Search for the pressure at which LiNb2AlO6 (Pmm2) reaches a given change in volume per atom

The search looks for the pressure that brings the change in volume per atom of LiNb2AlO6 (Pmm2) to -1.89 % within 0.20 %, using PBEsol calculations in SIESTA. Calculations can be run at 2, 4, 6 and 8 GPa and at no other settings.

A first run at 4 GPa yields -3.53 %. To find the direction from a result that is too low, a second run is made at 6 GPa, giving -5.14 %.

The linear estimate from the last two runs is about 2.0 GPa. The next run uses the nearest available setting, 2 GPa, and gives -1.81 %. This meets the target -1.89 % within the tolerance. The search ends here, after three runs.